At what strain along [110] under uniaxial stress does the volume per atom of LiAuSb (half-Heusler) come to 20.469 Å³, within 0.006 Å³? To find out, we ran LDA calculations in the unnamed plane-wave code at several settings. Because runs can only be done at -1.5, 0, +1.5 and +3 %, the question has to be settled at one of these settings.

The first run, at -1.5 %, gives 20.448 Å³. Our current value is too low. Physics points the way here: stretching a crystal usually gives it more volume. Following that, we moved to +1.5 % and obtained 20.512 Å³. A straight line through the last two runs reaches the target at about -0.5 %. The nearest available setting is 0 %, and it gives 20.472 Å³. This meets the tolerance, and the search is finished.